Our question is this: which strain along [010] under uniaxial stress brings the minimum direct gap of GeSe (Pnma) to 0.792 eV, to within 0.005 eV? To find out, we run calculations with LDA in FLEUR. The crystal structures themselves come from an earlier relaxation with r2SCAN+rVV10, a separate method. The available settings are -1, -0.5, 0, +0.5 and +1 %, and runs can only be done at these values.

The first run, at 0 %, gives 0.762 eV. Since the value is too low and we do not yet know which way to go, we add a run at −1 %, which gives 0.711 eV.

If we draw a straight line through the last two results, it hits the target at about +0.59 %. We run the nearest available setting, +0.5 %, and get 0.790 eV. That is close enough to the target of 0.792 eV, so the search stops here after three runs.